Aim: find the pressure at which ZnSbAsO (P4/nmm) has a mean nearest-neighbour distance of 2.45 Å, within 0.01 Å. Calculations with SevenNet-0 in SevenNet. Runs can be set up at 0, 3, 6 and 12 GPa. Intermediate settings are not possible.

Initial setting 6 GPa. Result: 2.41 Å. The value is too low. Pressure usually brings the atoms closer together, so the search moves to 3 GPa, which gives 2.43 Å. Straight-line estimate: 0.0 GPa. Next run at the nearest available setting, 0 GPa. Result 2.45 Å. The target was 2.45 Å, and this result is within tolerance. Done.